So, for Ba (bcc), we're looking for the share of Ba replaced by Sr where the maximum zone-centre vibration frequency comes out at 85.44 cm⁻¹, within 2.00 cm⁻¹. Each run is a PBEsol calculation in Quantum ESPRESSO 7.5. Here the choice is fixed in advance: a run is possible at 0, 25, 50, 75 and 100 % and at no other setting.

At 0 %, the first calculation comes out at 76.03 cm⁻¹. Look at where we started: an end of the range, and the value was already too low. Only one direction is left, so we go to 50 %, which gives 93.26 cm⁻¹. Drawing a straight line through these two points, the target falls at roughly 27 %. We go to 25 %, the closest setting we can use, and get 85.36 cm⁻¹. Here the result is inside the tolerance, and the search is done after three runs.